For Co5Ni2SiGe3 (P-6m2), we search for the pressure that gives a volume per atom of 10.980 Å³, within 0.030 Å³. Each run uses PBEsol in VASP. Only 0, 3, 6, 9 and 12 GPa are available as settings for the runs.

The first run, at 9 GPa, gives 11.130 Å³. With the value too high, we turn to 12 GPa, because pressure lowers the volume per atom. This run gives 10.996 Å³. This lies within the tolerance, so the search stops here after two runs.